Which biaxial strain in the (0001) plane gives Al2O3 (R-3c) a density of 3.91 g/cm³, to within 0.02 g/cm³? We find out by calculating with rigid-ion Morse in LAMMPS 22 Jul 2025. The runs are limited to -3, -1.5, 0, +1.5 and +3 %, and nothing in between.

Our first try is at -3 %, and it comes out at 4.24 g/cm³. Right now we are too high. Here the physics helps: stretching a crystal usually lowers its density. That points us to 0 %, which gives 4.06 g/cm³. A straight line through our last two results says about +2.5 %. We pick +3 %, the setting nearest to it, and get 3.90 g/cm³. This one lands close enough to 3.91 g/cm³, inside the tolerance, and the search ends.

Below, the runs appear in the order we made them, each one as described above.

```
strain (%)	density (g/cm³)
-3	4.24
0	4.06
3	3.90
```